Which of 10 crystals with the antifluorite structure has a density of 2.579 g/cm³, within 0.060 g/cm³? The density is calculated for one candidate at a time with LDA in CP2K. Each candidate is listed below together with its known mean atomic mass.

```
candidate	mean atomic mass (u)
K2Te	68.60
Ca2C	30.72
K2Se	52.39
Na2Te	57.86
Rb2Te	99.51
Mg2Sb	56.79
Ca2Si	36.08
Mg2C	20.21
Zn2Ge	67.80
Cs2Te	131.14
```

In earlier results for crystals with the antifluorite structure, the mean atomic mass and the density mostly rise together, so that a higher mean atomic mass tends to accompany a higher density. This informs the choice of candidate.

K2Te is calculated first. Its density is 2.709 g/cm³. Being too high, the last result points to a lower mean atomic mass. Zn2Ge, with 67.80 u, is calculated next and gives 6.679 g/cm³. For Zn2Ge, the result departs from the target despite the trend, which indicates that factors other than mean atomic mass play a part. The search goes on. Since the value exceeds the target, the next candidate has a lower mean atomic mass. This is Mg2C (20.21 u), which yields 2.566 g/cm³. This is the crystal that was sought, and the search ends here.